We seek the strain along [0001] under uniaxial stress for which the transverse strain of AlFeBi2O6 (R3) equals −0.24 % within 0.05 %. The calculations are done with WC using SIESTA. Runs were possible only at the settings -3, -1.5, +1.5 and +3 %.

A first calculation at +3 % returns −0.50 %. The value obtained so far is too low. Since a crystal that is stretched in one direction usually shrinks across it, the search moves to −1.5 %. This run gives 0.25 %.

The last two runs suggest, on a straight line, a setting of about +1.4 %. The closest available choice is +1.5 %, which gives −0.27 %. The result is within the tolerance. No further runs are needed.

The runs described above are summarised here in the order in which they were performed.

```
strain (%),transverse strain (%)
3,-0.50
-1.5,0.25
1.5,-0.27
```